Which of 12 crystals of space group Immm that contain tin has a formation energy of -0.61 eV/atom, within 0.02 eV/atom? To find out, the formation energy is calculated with PBE in VASP for one candidate at a time.

Values of the volume per atom, known from earlier calculations, are available for all candidates and are gathered below.

```
candidate     volume per atom (Å³)
Ge2SnS3                      21.73
Ge2SnSe3                     24.39
Y6MnCoSn                     25.71
Nd6Ni2Sn                     28.14
Ge2SnTe3                     29.11
Mg6SiSn2                     24.61
Y3Ni4Ge2Sn2                  18.42
NdFeGeSn                     21.33
Sn3Sb2As                     27.93
La3In2Co4Sn2                 22.54
La3Sn2N3O4                   14.90
Tb3Mn3Sn8                    24.01
```

Within crystals of space group Immm that contain tin, earlier results show the formation energy mostly rising as the volume per atom does, so that a larger volume per atom points to a higher formation energy. This guides the selection. A first calculation, for Y6MnCoSn, yields a formation energy of -0.25 eV/atom. This is too high, so a crystal with a smaller volume per atom comes next: Ge2SnS3, with 21.73 Å³. It gives -0.26 eV/atom. Being too high, the value points to a smaller volume per atom. Accordingly, Y3Ni4Ge2Sn2 (18.42 Å³) is calculated next, giving -0.62 eV/atom. Here the target of -0.61 eV/atom is met, and the crystal in question has been found after three runs.